Selection of a crystal by band gap among crystals that contain rubidium

To identify a crystal with a band gap of 1.121 eV (tolerance 0.200 eV) among 14 crystals that contain rubidium, candidates were calculated sequentially with PBEsol in VASP. The calculations were performed on structures previously relaxed with PBE.

The table below gives the mean atomic mass for each candidate.

<table>
<tr><th>candidate</th><th>mean atomic mass (u)</th></tr>
<tr><td>RbBi2 (cubic Laves)</td><td>167.81</td></tr>
<tr><td>RbMgF3 (cubic perovskite)</td><td>33.35</td></tr>
<tr><td>Rb2KScH6 (Fm-3m)</td><td>26.10</td></tr>
<tr><td>Rb2GeS3 (C2/m)</td><td>56.62</td></tr>
<tr><td>Rb4CuSbBr3 (P-6m2)</td><td>85.21</td></tr>
<tr><td>RbAu3S2 (C2/m)</td><td>123.42</td></tr>
<tr><td>Rb5Ag3 (P3m1)</td><td>93.87</td></tr>
<tr><td>RbAg3O2 (P-3m1)</td><td>73.51</td></tr>
<tr><td>Rb2ClF (Pma2)</td><td>56.35</td></tr>
<tr><td>Rb5Au3 (P3m1)</td><td>127.28</td></tr>
<tr><td>Rb2SnBr3Cl3 (Fmm2)</td><td>70.63</td></tr>
<tr><td>CsRbTl2Bi4O8 (C2)</td><td>99.44</td></tr>
<tr><td>Cs2Rb2PCl (R-3m)</td><td>83.86</td></tr>
<tr><td>RbRuMoAs2 (I-4m2)</td><td>86.47</td></tr>
</table>

Earlier results for crystals that contain rubidium show that those with a higher mean atomic mass mostly have a smaller band gap. This guides the choice of candidates.

The first candidate is Cs2Rb2PCl. Its band gap comes out as 0.000 eV. The result falls short of the target. The next candidate has a lower mean atomic mass: Rb2GeS3 (56.62 u), which gives 2.173 eV. The linear estimate is a mean atomic mass of about 69.81 u. Among the candidates not yet calculated, Rb2SnBr3Cl3 is closest with 70.63 u. It gives 1.622 eV. The result exceeds the target. The next candidate has a higher mean atomic mass: RbAg3O2 (73.51 u), which gives 1.258 eV. With this result the target of 1.121 eV is met. This is the crystal sought.